We want to find, among 10 crystals of three elements, a crystal with a Debye temperature of 308.7 K, allowing 10.0 K either way. The Debye temperature is calculated for one candidate after another with MACE-MPA-0 in MACE. The table below lists the volume per atom of each candidate, taken from earlier calculations.

```
candidate         structure  volume per atom (Å³)
Ca2SnO4                Pbam                13.505
Ba3PN                 Pm-3m                31.236
Ca4SnAs                I4mm                30.305
CaGeO3     cubic perovskite                10.862
ScIn3O6                  Pc                12.500
LaYSb2                 R-3m                32.545
MnFe2Ni5               Cmmm                11.328
Ti3NbCo8                R3m                12.576
TiCdN2                I-42d                14.110
CuAgPt2              P4/mmm                15.250
```

Among crystals of three elements, earlier results show that the Debye temperature is mostly lower when the volume per atom is larger. This guides our choice of candidate.

To begin, we take MnFe2Ni5, which gives 502.9 K.

To bring the value down toward the target, we try CuAgPt2, with a larger volume per atom of 15.250 Å³. The result is 244.0 K.

A linear estimate from the last two results suggests a volume per atom of about 14.270 Å³. Among the crystals still left, TiCdN2 is nearest, at 14.110 Å³. Its result is 403.7 K.

The search is now finished, and it has not found the crystal we were after. From the rule behind the search and the values computed so far, the volume per atom should fall between 14.110 Å³ and 15.250 Å³. Checking the remaining candidates shows that none of them is in this range. The nearest result came from CuAgPt2, at 244.0 K.